A target density among crystals that contain chlorine

The aim is to find, among 16 crystals that contain chlorine, a crystal whose density is 2.2 g/cm³ within 0.2 g/cm³. We calculate one candidate after another, using PBEsol in VASP.

For every candidate we already know the mean atomic mass, given in the following table.

```
candidate	structure	mean atomic mass (u)
Na4BN2Cl	P4/mmm	20.8
SrAgSCl	P4/nmm	65.8
Rb4HCl3	Imma	56.2
Mg3ZnCl8	P1	35.2
LiAuAsCl	Pmmn	78.6
Sb2PClO	P4/nmm	65.2
Rb2HfCl6	Fm-3m	62.5
Cs2SnBr4Cl2	I4/mmm	86.1
Li4AsCl	R-3m	23.0
Ni2PCl	P3m1	46.0
K2TeI3Cl3	R3m	77.0
K2AgWCl6	Fm-3m	58.3
LiCuCl2	Pmn2_1	35.3
CsKSnCl6	F-43m	55.9
Li2HCl	R-3m	12.6
CuAu2Cl3	P-3m1	94.0
```

Among crystals that contain chlorine, a higher mean atomic mass has mostly gone together with a higher density in earlier results. This helps us decide which candidate to try. Our first choice is CuAu2Cl3. Its density is 8.7 g/cm³. That is too high, so next comes a crystal with a lower mean atomic mass: Li2HCl, whose mean atomic mass is 12.6 u. It gives 1.6 g/cm³. From the last two results, a straight line reaches the target at a mean atomic mass of about 19.5 u. We take Na4BN2Cl (20.8 u), the nearest remaining candidate, and get 1.3 g/cm³. Na4BN2Cl takes us further from the target, which the rule of thumb does not predict. The mean atomic mass alone does not decide the outcome, so the search goes on. To bring the result up, we choose Mg3ZnCl8, whose mean atomic mass is higher at 35.2 u. The calculation gives 2.1 g/cm³. Its value matches the target of 2.2 g/cm³ within the tolerance, so this is the crystal the search was meant to find.